### Identification of a crystal of prescribed minimum direct gap among crystals of space group R3m that contain selenium

For 9 crystals of space group R3m that contain selenium, the minimum direct gap is computed one by one with PBEsol using VASP, until a value of 1.24 eV within 0.08 eV is found.

The table below lists the candidates together with their formation energy, as obtained in earlier calculations.

| candidate | formation energy (eV/atom) |
|---|---|
| Cd7Se2S5 | -0.5963 |
| Mg4Se3S | -1.2575 |
| Cd2SnPb2Se5 | -0.4868 |
| Zn4CdSe5 | -0.6289 |
| ScSbSe3 | -0.5086 |
| CdPb3Se3S | -0.5216 |
| MgCd3Se3S | -0.7324 |
| MgSiSeC | 0.1788 |
| ZnBeSe2 | -0.6931 |

For crystals of space group R3m that contain selenium, a smaller minimum direct gap has mostly been found together with a higher formation energy in earlier results, and candidates are chosen on this basis. For Cd7Se2S5, the first candidate, a minimum direct gap of 0.54 eV is calculated. The value falls short of the target. Next, MgCd3Se3S is chosen for its lower formation energy (-0.7324 eV/atom), and 0.83 eV is obtained. Since the result is too low, a lower formation energy is required. The candidate Mg4Se3S (-1.2575 eV/atom) gives 2.54 eV. On the basis of the results obtained and the rule by which the search was guided, the wanted crystal is expected to have a formation energy between -1.2575 eV/atom and -0.7324 eV/atom. No untried candidate falls within this range, and the search is therefore closed without a match. The closest result, 0.83 eV, was obtained for MgCd3Se3S.